This section looks for the biaxial strain in the (0001) plane at which the band gap of SiO2 (P3_121) is 5.971 eV, within 0.010 eV. All runs use PBE+D3 in Quantum ESPRESSO. PBEsol was used beforehand to relax the crystal structures. The accessible settings are limited to -2.4, -1.2, 0, +1.2 and +2.4 %, and no intermediate values can be run.

Starting at 0 %, the result is 5.847 eV. To find the direction, a second run is made at −1.2 %, because the first value is too low. The result is 5.908 eV. From a linear estimate through the last two runs, the target lies near −2.4 %. The run at −2.4 %, the closest available, gives 5.970 eV. This meets the target of 5.971 eV within the tolerance, and no further runs are needed after three runs.